# Finding a crystal with the wanted elastic constant C13 among crystals of space group P4/mmm

The aim is to find, among 10 crystals of space group P4/mmm, one whose elastic constant C13 is 47.8 GPa to within 8.0 GPa. Each candidate is calculated in turn with PBEsol, using VASP. We already have the formation energy for all candidates from earlier calculations. Here they are:

```
candidate   formation energy (eV/atom)
AlRh2W                         -0.6242
SrPdO2                         -1.7069
NiCu2Ag                         0.1275
IrRu                           -0.0308
NbRuMo2                         0.0478
TiNbAl2Ru4                     -0.6991
TiTaGe2                        -0.2589
Co2IrMo                        -0.1241
NbTeF2                         -1.7678
CaYSbS                         -1.5809
```

To pick the next candidate, it helps that in earlier results for crystals of space group P4/mmm, those with a higher formation energy mostly had a higher elastic constant C13. Our first calculation is for TiNbAl2Ru4 and gives 165.4 GPa. Being too high, this points towards a lower formation energy. The candidate SrPdO2, with a formation energy of -1.7069 eV/atom, gives 50.7 GPa. With that, the crystal we were after is found, after two runs.